This work finds, by PET-OMat-S calculations with UPET, the shear strain between [001] and [110] for which the mean nearest-neighbour distance of La2In8Rh (P4/mmm) equals 3.0966 Å to within 0.0010 Å. Within this study, simulations are restricted to 0, +0.75, +1.5 and +2.25 %.

The first run, at 0 %, gives 3.1031 Å.

An initial calculation at the limit of the range gave a value above the target. Only settings in one direction are therefore left, and +0.75 % follows with 3.0962 Å. This value is within the tolerance, and the search stops here after two runs.